We searched among 8 films with (100) faces for one with an ionisation energy of 7.89 eV, within 0.09 eV, calculating the ionisation energy with HSE06@PBE in GPAW for one candidate at a time. Structural relaxation had been carried out separately with PBEsol before the properties were computed.

The candidates and their band gap, taken from earlier calculations, are summarised in the following table.

| candidate | crystal structure | film | band gap (eV) |
|---|---|---|---|
| RbC2N3(100) | Pbcm | 8.6 Å | 5.66 |
| InAlN2(100) | Pna2_1 | 14.3 Å | 2.14 |
| Al2O3(100) | C2/m | 11.5 Å | 6.22 |
| Ga3InO6(100) | – | 12 Å, In at the surface | 3.69 |
| Ga3As2P(100) | Imm2 | 3.9 Å | 2.32 |
| Zn6Te5Se(100) | C2 | 19.1 Å | 2.32 |
| TaNO(100) | C2/m | 12.4 Å | 3.65 |
| BaSeS3(100) | P2_1/m | 16.3 Å | 1.93 |

Since earlier results for films with (100) faces show that a higher ionisation energy is mostly found where the band gap is larger, the search was directed accordingly.

The first candidate, TaNO(100), gives an ionisation energy of 7.69 eV. As the value lies below the target, the search continued with Ga3InO6(100), which has a larger band gap of 3.69 eV and gives 7.88 eV. The crystal thus meets the target of 7.89 eV within the tolerance and is the one the search was aimed at.